The task is set for GaFe2Co3 (P4/mmm). At which biaxial strain in the (100) plane does its in-plane stress come to −6.7 GPa, within 0.7 GPa? Calculations with PBEsol in VASP are used to answer this. No settings other than -3, -1.5, +1.5 and +3 % can be used for the runs.

A first run at −1.5 % gives −3.6 GPa. −3 % is chosen next. The reason is that the current value is too high and more stretching needs more tensile stress. The run at −3 % gives −6.7 GPa. This is within the tolerance, and the search ends.